Here we search 12 single layers for one with an electron affinity of 3.67 eV, accepting a deviation of 0.07 eV. The calculations, made one candidate at a time, use SCAN in VASP. The crystal structures used here had previously been relaxed with rev-vdW-DF2. We start from earlier calculations, which provide the band gap of each candidate. The following table summarizes them.

| candidate | band gap (eV) |
|---|---|
| WMoTe4 | 1.205 |
| SnO | 2.865 |
| Sn2AsBr | 0.660 |
| WSe2 | 1.685 |
| GeBi2Te4 | 1.088 |
| SnPS3 | 1.935 |
| SnPbO2 | 2.899 |
| Sb4Te3Se3 | 0.692 |
| MoTe2 | 1.201 |
| WS2 | 1.938 |
| SnSe | 1.104 |
| CrBr3 | 2.530 |

To choose among the candidates, we can draw on earlier results for single layers. In these, crystals with a larger band gap mostly have a smaller electron affinity.

We begin with Sb4Te3Se3. Its electron affinity comes out as 4.60 eV.

Since the value is too high, the next candidate should have a larger band gap. We take WSe2 (1.685 eV) and find 3.59 eV.

The result falls short of the target. Following the rule of thumb, we move to a smaller band gap and calculate WMoTe4, whose band gap is 1.205 eV. The result is 3.66 eV.

Since the value lies within the tolerance, this is the crystal we set out to find. In total the search required three runs.